The search seeks, among 13 crystals that contain hafnium, one with a maximum zone-centre phonon frequency without LO shift of 339 cm⁻¹ to within 20 cm⁻¹, calculating each candidate in turn with MACE-MPA-0 in MACE.

For each candidate, the volume per atom from earlier calculations is as follows.

| candidate | structure | volume per atom (Å³) |
|---|---|---|
| ZrHfSiGe | Pm | 17.93 |
| Hf2TiNbO8 | P-42m | 10.84 |
| ZrHf2TaO8 | Amm2 | 11.23 |
| KScHf2O6 | P4/mmm | 13.49 |
| Hf2V2N3 | R3m | 11.31 |
| HfTiS4 | P-4m2 | 19.21 |
| Zr3Hf2Se10 | I4/mmm | 23.66 |
| ZrHfWC | P-6m2 | 16.25 |
| La2MgHfO6 | R-3 | 13.29 |
| ZrHfN2O | Cm | 12.27 |
| Hf5InN6 | C2/m | 11.86 |
| HfV3Se8 | P1 | 20.59 |
| HfGeO4 | R-3m | 10.11 |

In earlier results for crystals that contain hafnium, those with a larger volume per atom mostly showed a lower maximum zone-centre phonon frequency without LO shift. Candidates are chosen with this in mind.

The first candidate, Hf2TiNbO8, gives a maximum zone-centre phonon frequency without LO shift of 676 cm⁻¹. Too high, so the search turns to a larger volume per atom, choosing HfTiS4 (19.21 Å³), which gives 329 cm⁻¹. The search ends here, as this crystal fulfils the requirement.